The question here is which of 8 crystals of space group P6_3mc reaches a volume per atom of 13.3 Å³, give or take 0.8 Å³. We calculated the volume per atom one candidate at a time, using PBEsol in VASP 6.6.1.

The known mean atomic mass values of the candidates are these:

| candidate | mean atomic mass (u) |
|---|---|
| CaCuBi | 104.20 |
| CuCNO | 26.39 |
| Ca2SiO4 | 24.61 |
| AuCSN | 63.76 |
| KMgSb | 61.72 |
| CdCu2O3 | 47.92 |
| K5AuAsP | 62.29 |
| CeAuSn | 151.93 |

Our choice was guided by earlier results for crystals of space group P6_3mc, where those with a higher mean atomic mass mostly also have a larger volume per atom.

1. First we calculated KMgSb: 38.8 Å³.
2. Since this is too high, the next candidate should have a lower mean atomic mass. We chose CuCNO (26.39 u) and got 11.9 Å³.
3. Since this is too low, the next candidate should have a higher mean atomic mass. We chose CdCu2O3 (47.92 u) and got 12.6 Å³.

So this is the crystal we were looking for.